The pressure giving a density of states near the Fermi level of 0.422 states/eV per atom ± 0.005 states/eV per atom for NiSb (NiAs type) is sought. Runs are made with PBE in FLEUR MaX-R8.1. The crystal structures had been relaxed beforehand with PBEsol. No settings other than 0, 5, 10, 15 and 20 GPa can be run.

The search begins at 5 GPa, which gives 0.467 states/eV per atom. Too high, but one run does not show which way to go. At 0 GPa, 0.502 states/eV per atom is obtained. A straight line through the last two runs reaches the target at about 11.4 GPa. The nearest available setting, 10 GPa, gives 0.435 states/eV per atom. The value moved toward the target without reaching it. At 15 GPa, further along, 0.408 states/eV per atom is obtained. The results for the neighbouring settings 10 GPa and 15 GPa enclose the target of 0.422 states/eV per atom, but neither lies within the tolerance, so no suitable setting was found. The nearer of the two is 10 GPa, which gave 0.435 states/eV per atom. Interpolating linearly, the target is reached at about 12.4 GPa.